# The pressure at which TiNb3O8 (Immm) reaches a chosen mean nearest-neighbour distance

At which pressure does TiNb3O8 (Immm) have a mean nearest-neighbour distance of 1.9865 Å, within 0.0030 Å? To find out, we run PBEsol calculations in VASP 6.6.1 at several settings. Here the available settings are 0, 4, 8 and 16 GPa, and results exist for no others.

The first run, at 8 GPa, gives 1.9720 Å.

We know that pressure usually brings the atoms closer together. With the value so far too low, this tells us to continue with 0 GPa, and that run yields 2.0005 Å.

Drawing a straight line through the last two results, we expect the target near 3.9 GPa. We therefore run at 4 GPa, the closest available setting, and obtain 1.9863 Å.

That is close enough to the target, and the search is complete after three runs.

Each run mentioned above appears once in the table that follows, in the order it was done.

| pressure (GPa) | mean nearest-neighbour distance (Å) |
|---|---|
| 8 | 1.9720 |
| 0 | 2.0005 |
| 4 | 1.9863 |